The goal was to identify which of 15 crystals that contain sulfur has an effective hole mass of 0.37 mₑ to within 0.03 mₑ. For this purpose, the effective hole mass was calculated with PBE+D3(BJ) in VASP, one candidate after another. The candidates and their band gap, taken from earlier calculations, are summarised in the following table.

```
candidate,structure,band gap (eV)
ZrPtS4,P2/m,0.589
W4SeS7,Cm,0.874
Al3Ga2InSe4S2,Cm,1.253
WMo3Se4S4,Pm,0.737
Zr2Sn3Se5S5,P3m1,0.374
Mg8Se3S5,P3m1,2.732
AlGaTl2Se3S,P3m1,0.328
CdSnS2,R3m,0.581
Bi2Sb2Te4SeS,Cm,0.299
PtSnSeS3,Pm,0.508
W4SeS7,Pm,0.863
Al2GaSe2S,Cm,1.218
AlPSe2S2,P-4,1.678
Mo2Se3S,P2_1/m,0.691
Bi2Sb6Te6Se5S,Pm,0.334
```

For crystals that contain sulfur, a larger band gap has mostly been found alongside a larger effective hole mass in earlier results, which informed the order in which candidates were examined.

The initial calculation, for CdSnS2, gives 0.43 mₑ. This is above the target, so we turned to a crystal with a smaller band gap, namely PtSnSeS3 (0.508 eV), which gives 0.40 mₑ. This candidate is accordingly the crystal in question, which brought the search to an end.